At which strain along [111] under uniaxial stress does the mean nearest-neighbour distance of AlSb (zinc blende) reach 2.654 Å, within 0.002 Å? I answer this with PET-MAD-S 1.6 calculations in UPET. Keep in mind that the calculations cover just -3, -2, -1 and 0 %. Values in between were not computed.

My first run, at 0 %, gives 2.678 Å. The current result is too high. I use the fact that stretching a crystal usually moves its atoms apart to choose the side, and run -1 %. The result is 2.667 Å. The linear estimate from the last two runs is about -2.2 %. I use -2 %, the nearest available setting, which gives 2.654 Å. This meets the target of 2.654 Å within the tolerance, and the search stops.